### Candidate search for a specified lattice parameter a among crystals of the CsCl type

Among 15 crystals of the CsCl type, a crystal with a lattice parameter a of 3.740 Å, within 0.060 Å, was sought. Candidates were calculated one after another using AM05 in SIESTA.

Values of mean atomic mass, available in advance for all candidates, are listed here.

```
candidate	mean atomic mass (u)
NaCd	67.70
MgMn	39.62
CsBr	106.41
FeNi	57.27
CsCl	84.18
LiMg	15.62
CoSi	43.51
CsI	129.91
CaCd	76.24
MgAg	66.09
FeCo	57.39
TiZn	56.62
PtRu	148.07
SrCd	100.02
CdAg	110.14
```

Among crystals of the CsCl type, a higher mean atomic mass had mostly gone with a larger lattice parameter a in earlier results, and the choice was guided by this. Starting with CsBr, the result was 4.310 Å. The result was above the target, so the next candidate had a lower mean atomic mass. This was NaCd (67.70 u), which gave 3.682 Å. This crystal was accepted as the one sought, which ended the search.